**Reaching a chosen density in NbBrN (P3m1) by adjusting the share of Nb replaced by Ta**

The target is a density of 6.26 g/cm³ (within 0.20 g/cm³) for NbBrN (P3m1). Calculations with LDA in SIESTA locate the required share of Nb replaced by Ta. The accessible settings are limited to 0, 25, 50, 75 and 100 %.

Starting from 25 %, the result is 6.97 g/cm³. This is too high, and one run does not indicate the direction, so a second run at 0 % follows. It gives 6.23 g/cm³. The result agrees with the target of 6.26 g/cm³ within the tolerance, and the search is complete. An interpolation between the runs places the exact value of 6.26 g/cm³ near 1.0 %.